# Crystals of space group F-43m: selection by band gap

This search looks for a crystal among 12 crystals of space group F-43m whose band gap comes to 2.94 eV, to within 0.10 eV. Each is calculated in turn with PBEsol in Quantum ESPRESSO. For each candidate, formation energy is already known from earlier calculations:

```
candidate   formation energy (eV/atom)
TaAlAgRu                       -0.0924
AgAu2Sn                        -0.0372
SrTiGaIr                       -0.1378
TiAl2Ru                        -0.5582
CaTaSbO6                       -2.3626
ScAlCdPt                       -0.5654
TiZnGaIr                       -0.5200
LiMgAuSn                       -0.4461
CaZrPt4                        -0.8108
TiNi4SiO8                      -1.6086
BaSrZrPbO6                     -2.5662
MnCr4FeS8                      -0.6243
```

Among crystals of space group F-43m, earlier results link a higher formation energy to a smaller band gap in most cases. The search uses this to pick the next candidate.

TiAl2Ru is run first and gives 0.48 eV. This lies below the target. A crystal with a lower formation energy is tried next: CaTaSbO6, at -2.3626 eV/atom. The result is 3.15 eV. The result is above target, so TiNi4SiO8, with a higher formation energy of -1.6086 eV/atom, is next. It gives 0.70 eV. Search closed without a match. From the results so far and the selection rule, the wanted crystal should have a formation energy between -2.3626 eV/atom and -1.6086 eV/atom, but none of the untried candidates falls in that range. Closest result: 3.15 eV for CaTaSbO6.